In this section I look among 10 films with (11-20) faces for one whose surface energy is 2.6 J/m², to within 0.1 J/m². Each candidate was calculated in turn with PET-OMAD-S+D3(BJ), using UPET 0.3.1.

The following table summarises the mean nearest-neighbour distance of each candidate, taken from calculations carried out earlier.

```
candidate          crystal structure    film  mean nearest-neighbour distance (Å)
TiSiC2(11-20)                   P3m1   4.8 Å                                 1.88
Hg5Te2Se2S(11-20)                R3m   6.6 Å                                 2.61
AlGaInP3(11-20)                 P3m1   8.0 Å                                 2.35
YScInN3(11-20)                  P3m1  10.1 Å                                 2.17
Al5As2P3(11-20)                  R3m   5.9 Å                                 2.35
AlGeP(11-20)                    P3m1   7.8 Å                                 2.35
Cd2PI(11-20)                    P3m1   6.5 Å                                 2.55
GaInN2(11-20)                   R-3m   4.8 Å                                 2.13
Ga3In2P5(11-20)                  R3m   5.9 Å                                 2.38
GaInO3(11-20)                    R3c   7.9 Å                                 1.95
```

Among films with (11-20) faces, a larger mean nearest-neighbour distance has mostly gone together with a lower surface energy in earlier results, and I let this guide my choice. The first candidate is Cd2PI(11-20), with a surface energy of 0.5 J/m². The result is below the target. Moving to a smaller mean nearest-neighbour distance, I took GaInO3(11-20), at 1.95 Å, which gives 1.6 J/m². Since the value falls short of the target, the next candidate should have a smaller mean nearest-neighbour distance. I chose TiSiC2(11-20) (1.88 Å) and obtained 2.6 J/m². This crystal is the one sought, and three runs were enough to find it.